The question was at which shear strain between [110] and [001] the minimum optical phonon frequency of Mn2AlCo (F-43m) comes to 156.3 cm⁻¹, within 1.0 cm⁻¹. We answered it with r2SCAN calculations in the unnamed code. The calculations are limited to 0, +1.5, +3 and +4.5 %.

The first run, at +4.5 %, gave 147.3 cm⁻¹. At the end of the range, the first run fell short of the target. This leaves only settings on one side as candidates. We therefore turn to +1.5 %. It gives 162.8 cm⁻¹. A linear estimate from the last two runs places the target near +2.8 %. We used the nearest available setting, +3 %, and obtained 155.6 cm⁻¹. This meets the tolerance. In total, the search required three runs.